Finding the right biaxial strain in the (10-10) plane for a chosen strain normal to the plane in Ta2NbN3 (P-6)

The aim is to find the biaxial strain in the (10-10) plane that gives Ta2NbN3 (P-6) a strain normal to the plane of -0.364 %, within 0.080 %. This is worked out with a series of calculations using PET-OMAD-S in UPET. The choice is limited to the settings that can actually be calculated, namely -1, -0.5, +0.5 and +1 %.

We start at -1 % and get 0.780 %. Physics gives a clear hint here, since a crystal that is stretched in a plane usually gets thinner across it. As the value so far is too high, the next step is -0.5 %, which yields 0.385 %.

A linear estimate from the last two runs points to about +0.45 %. The nearest setting we can use is +0.5 %, and it gives -0.370 %. That is close enough, and the search ends.